**Selecting one of the crystals of space group P4/mmm that contain platinum by its density**

This search goes through 8 crystals of space group P4/mmm that contain platinum to find a density of 11.48 g/cm³ within 0.30 g/cm³. The calculations use PBEsol in Quantum ESPRESSO, one candidate at a time.

The candidates and their known mean atomic masses are listed below.

| candidate | mean atomic mass (u) |
|---|---|
| LiMgPt6 | 150.2 |
| ZnNiPt2 | 128.6 |
| PtRuW6 | 174.9 |
| VNiPt | 101.6 |
| CuPt | 129.3 |
| PtRhW6 | 175.1 |
| AlNi6Pt | 71.8 |
| AlCuPt2 | 120.2 |

We rely on a trend found in earlier results for crystals of space group P4/mmm that contain platinum. A higher mean atomic mass there mostly comes with a higher density. This trend informs which candidate to try.

Starting with AlCuPt2, the result is 14.71 g/cm³.

The result is above the target. A lower mean atomic mass is chosen next: AlNi6Pt, with 71.8 u, which gives 10.58 g/cm³.

The value lies below the target. The next choice is VNiPt, with a higher mean atomic mass of 101.6 u. It gives 11.62 g/cm³.

This value is within the tolerance. The search ends with this crystal, after three runs.